Using LDA in Quantum ESPRESSO, I calculate the bulk modulus of 8 crystals with the rock-salt structure that contain nitrogen one by one until one comes to 415.4 GPa, within 5.0 GPa. For each candidate, the volume per atom is known from earlier work, and I collect the values in the following table.

| candidate | volume per atom (Å³) |
|---|---|
| BN | 5.2 |
| ZrN | 11.6 |
| NbN | 10.3 |
| CrN | 8.0 |
| InN | 12.2 |
| TiN | 9.1 |
| ScN | 10.9 |
| HfN | 11.1 |

For crystals with the rock-salt structure that contain nitrogen, a larger volume per atom has mostly gone with a lower bulk modulus in earlier results, and this guides my choice. The first candidate is ScN, and its bulk modulus comes out as 229.1 GPa. This is too low, so I take a crystal with a smaller volume per atom next: BN, whose volume per atom is 5.2 Å³. It gives 416.0 GPa. That fits 415.4 GPa within the tolerance, and the search ends after two runs.